Calculations with PBE in Quantum ESPRESSO 7.5 were made, one candidate at a time, to find which of 10 films that contain chlorine reached an electron affinity of 4.371 eV, within 0.100 eV. Earlier calculations had provided the mean nearest-neighbour distance for every candidate. These values are given in the following table.

| candidate | crystal structure | film | mean nearest-neighbour distance (Å) |
|---|---|---|---|
| CsKSnCl6(110) | F-43m | 3.7 Å | 2.68 |
| Ca2ClF3(11-20) | R3m | 3.9 Å | 2.28 |
| Cs2PbCl6(110) | Fm-3m | 11.5 Å | 2.82 |
| KCl(110) | CsCl type | 8.1 Å | 3.28 |
| BaCl2(111) | fluorite | 17.1 Å | 3.18 |
| Cs2BrCl(010) | C2/m | 5.1 Å | 3.36 |
| Cd2AsCl(11-20) | P3m1 | 4.5 Å | 2.56 |
| TlCl(001) | rock salt | 13.1 Å | 3.04 |
| CsAgCl2(001) | Cmcm | 8.7 Å | 2.81 |
| Cs3K2Cl5(110) | P4/mmm | 11.5 Å | 3.37 |

In selecting candidates, I relied on the trend found earlier for films that contain chlorine: those with a larger mean nearest-neighbour distance mostly showed a smaller electron affinity.

Starting with Cs2PbCl6(110), the electron affinity was found to be 5.890 eV. This was too high, so a crystal with a larger mean nearest-neighbour distance was tried next: BaCl2(111), with a mean nearest-neighbour distance of 3.18 Å. It gave 1.764 eV. The last two results, joined by a straight line, pointed to a mean nearest-neighbour distance of about 2.95 Å. The nearest remaining candidate, TlCl(001) with 3.04 Å, gave 2.512 eV. No candidate was found to meet the requirement. From the computed values and the search rule, the mean nearest-neighbour distance of the wanted crystal was expected to lie between 2.82 Å and 3.04 Å. None of the candidates not yet calculated fell there. The best result remained 5.890 eV, obtained for Cs2PbCl6(110), after three runs in total.